**Search over strain along [001] under uniaxial stress for a chosen density of states near the Fermi level of Ca (I4/mmm)**

This search looks for the strain along [001] under uniaxial stress at which the density of states near the Fermi level of Ca (I4/mmm) hits 1.43 states/eV per atom to within 0.01 states/eV per atom, using PBE as implemented in GPAW. Calculations can be done at -2, -1, 0, +1 and +2 %, and at no other setting.

Our first setting is 0 %. It gives 1.47 states/eV per atom.

We are above the target and do not yet know which way to move. So the next run is at -1 %, which gives 1.43 states/eV per atom. That is close enough to 1.43 states/eV per atom to count, so the search ends after two runs.